Which of 9 crystals of four elements has a Young's modulus of 60.1 GPa, within 7.0 GPa? We compute the Young's modulus one candidate at a time with MACE-MPA-0+D3(BJ) in MACE.

The volume per atom of each candidate is known from earlier calculations and listed below.

| candidate | volume per atom (Å³) |
|---|---|
| Mg3Zn4CdO8 (Pm) | 12.504 |
| Li2TaNbO6 (Pmm2) | 12.706 |
| LiHf2BiO6 (C2/m) | 15.260 |
| AlGa2In3Sb6 (Cm) | 31.651 |
| Cr2SiGeTe6 (R3) | 26.810 |
| ScAlB2N4 (P-42m) | 8.765 |
| LaLuSc2O6 (R3) | 12.999 |
| Bi4AsTe4Cl (C2/m) | 31.663 |
| Ba3Zr2TiO9 (P-3m1) | 14.359 |

Earlier results show that, for crystals of four elements, the Young's modulus is mostly lower when the volume per atom is larger. This guides which candidate comes next. Starting with ScAlB2N4, the Young's modulus comes out as 232.5 GPa. Above the target, hence Cr2SiGeTe6 next, whose volume per atom of 26.810 Å³ is larger. Result: 44.2 GPa. Below the target, hence LiHf2BiO6 next, whose volume per atom of 15.260 Å³ is smaller. Result: 58.6 GPa. That matches 60.1 GPa within tolerance, and this crystal is the one looked for, found after three runs.